Matching a target formation energy within crystals that contain hafnium

Among 11 crystals that contain hafnium, the aim is to find one whose formation energy is −1.39 eV/atom, within 0.10 eV/atom. Each candidate is calculated in turn with r2SCAN using the unnamed code. The candidates and their mean nearest-neighbour distance, as found in earlier calculations, are as follows.

```
candidate            mean nearest-neighbour distance (Å)
HfCdN2 (I4_1/amd)                                   2.22
HfTi2VSi8 (Cm)                                      2.49
Hf3Si4GeO16 (P1)                                    1.69
ZrHfN (Cmmm)                                        2.24
ZrHf3In6Au6 (I-42m)                                 3.01
ZrHf3Pb8 (Cm)                                       3.08
HfWSi (Ima2)                                        2.60
HfH2 (I4/mmm)                                       2.04
HfTi2SiO8 (Pm)                                      1.89
HfSiGe (F222)                                       2.67
Hf3NbO8 (I-42m)                                     2.03
```

For crystals that contain hafnium, earlier results suggest that the formation energy is mostly higher where the mean nearest-neighbour distance is larger. The choice of candidates follows this trend. The first candidate is HfWSi, with a formation energy of −0.44 eV/atom. The result is above the target. The next candidate, ZrHfN, has a smaller mean nearest-neighbour distance of 2.24 Å and gives −1.37 eV/atom. At −1.37 eV/atom, ZrHfN meets the target, and the search is complete after two runs.